**Density of AlAg (R-3m) as a function of share of Ag replaced by Ni**

Sought: the share of Ag replaced by Ni that gives AlAg (R-3m) a density of 6.632 g/cm³, within 0.050 g/cm³. All runs were made with SevenNet-0 in SevenNet 0.13.0. No settings other than 0, 25, 50, 75 and 100 % were considered in the calculations.

First, a run at 75 % is performed, giving 5.862 g/cm³. The result lies below the target. To find the direction, a second run is performed at 50 %, which yields 6.161 g/cm³. The target is estimated at about 11 % by a straight line through the two latest runs. The nearest setting that can be used is 0 %, and it gives 6.602 g/cm³. The target 6.632 g/cm³ is thereby reached within the tolerance, and no further runs were made.

For reference, all runs are collected below in the order in which they were performed.

| share replaced (%) | density (g/cm³) |
|---|---|
| 75 | 5.862 |
| 50 | 6.161 |
| 0 | 6.602 |